## Adjusting biaxial strain in the (0001) plane to reach a target volume per atom in SrZrN2 (R-3m)

This section reports on a search for the biaxial strain in the (0001) plane at which SrZrN2 (R-3m) attains a volume per atom of 13.481 Å³, with a tolerance of 0.030 Å³. All runs use LDA in VASP. The available settings are limited to -2.4, -1.6, -0.8 and 0 %, and calculations at intermediate values are not possible.

The initial run was made at -0.8 % and produced 13.824 Å³.

The value obtained so far is too high. Since stretching a crystal usually gives it more volume, the next run was made at -1.6 %, which gives 13.654 Å³.

A straight line through the last two runs reaches the target at about -2.41 %. The nearest available setting is -2.4 %, which gave 13.483 Å³.

This lies within the tolerance of the target, and the search is concluded after three runs.